Using the unnamed code with LDA, I searched for the uniaxial strain along z at which the pressure of Ru (hcp) comes to 8.8 GPa, within 0.9 GPa. Calculations were possible at -3, -2, -1.5, -1, -0.5, +0.5, +1, +1.5, +2, +2.5 and +3 %, and at no other settings.

At -1.5 % the result is 6.1 GPa. Stretching a crystal lowers the pressure in it. Given that the value is too low, -2 % is the sensible next setting, and it gives 8.3 GPa. This one is inside the tolerance, and the search ends with two runs.